Screening crystals of space group I4_1/amd for a wanted formation energy

The aim is to find which of 16 crystals of space group I4_1/amd has a formation energy of -2.843 eV/atom, within 0.100 eV/atom. The formation energy is calculated for one candidate at a time with PBE in VASP.

Each candidate's mean atomic mass is known in advance and is given in the following table.

\begin{tabular}{lr}
\hline
candidate & mean atomic mass (u) \\
\hline
HoCo9Si2 & 62.6 \\
CeO2 & 57.4 \\
NaBiO2 & 66.0 \\
In2AgGe2 & 96.6 \\
ZrSnO4 & 45.7 \\
SrSi2 & 47.9 \\
Mg2Sc & 31.2 \\
MgFe2O4 & 28.6 \\
DyAl2Fe8Cu & 60.6 \\
LiIn2Ge2 & 76.4 \\
ScPO4 & 23.3 \\
BaCd3Fe8 & 76.8 \\
PrCo9Ge2 & 68.0 \\
BaO2 & 56.4 \\
CeNO4 & 36.4 \\
TiNbN2 & 42.2 \\
\hline
\end{tabular}

The next candidate was chosen using a trend from earlier results for crystals of space group I4_1/amd: a higher mean atomic mass mostly goes with a higher formation energy.

SrSi2 is calculated first, with a result of -0.364 eV/atom.

Too high, so a crystal with a lower mean atomic mass is tried: ScPO4, at 23.3 u, which gives -2.906 eV/atom.

This crystal is therefore the one the search was looking for.